The aim here is a net spin moment per atom of 1.855 μB for FeCo2 (R3m), accurate to 0.009 μB, and the setting to vary is the biaxial strain in the (10-10) plane. All runs use PBEsol in Quantum ESPRESSO. We should keep in mind that runs can only be made at the following settings: -3, -1.5, 0, +1.5 and +3 %.

At 0 %, the starting point, the result is 1.903 μB.

That is too high, and from one run we cannot tell which way to go. So we try -3 % as well, which gives 1.817 μB.

The straight line through the two most recent results crosses the target close to -1.7 %. So we run at -1.5 %, the nearest setting, and get 1.856 μB.

The result is close enough to the target of 1.855 μB, and no further runs are needed.

For reference, all of these runs are collected here in the order they were carried out.

\begin{tabular}{lr}
\hline
strain (\%) & net moment per atom (μB) \\
\hline
0 & 1.903 \\
-3 & 1.817 \\
-1.5 & 1.856 \\
\hline
\end{tabular}